Steering Ti2NbMoS8 (C2/m) towards a target volume per atom through the biaxial strain in the (100) plane

Our target is a volume per atom of 18.16 Å³ for Ti2NbMoS8 (C2/m), within 0.02 Å³, and the setting to vary is the biaxial strain in the (100) plane. Each run is a PBEsol calculation in VASP. The choice is limited, as the calculations can be carried out only at -1, -0.5, 0, +0.5 and +1 %.

At 0 %, the starting point, the result is 18.05 Å³.

Because stretching a crystal usually gives it more volume, a value that is too low points towards +1 %. Running that setting yields 18.25 Å³.

The linear estimate from the two latest runs is about +0.55 %. Running at +0.5 %, the nearest possible setting, gives 18.15 Å³.

Close enough to the target of 18.16 Å³, that result ends the search.

The full sequence of calculations, as described above, is set out in the table below.

```
strain (%),volume per atom (Å³)
0,18.05
1,18.25
0.5,18.15
```